This search concerns HfMoSe4 (P-3m1): which biaxial strain in the (0001) plane brings its density to 7.306 g/cm³, within 0.010 g/cm³? Each run is a calculation with PBE+D3(BJ) in GPAW 26.7.0. The runs are restricted to the settings -0.75, 0, +0.75 and +1.5 %. Intermediate values cannot be computed.

The search begins at 0 %, with a result of 7.480 g/cm³. It is known that stretching a crystal usually lowers its density. With the current value too high, this points to +0.75 % as the next setting, which gives 7.392 g/cm³.

A linear estimate through the two latest runs gives about +1.48 %. The run at the nearest setting, +1.5 %, yields 7.307 g/cm³. The target is 7.306 g/cm³, and this result falls within the tolerance. The search ends after three runs.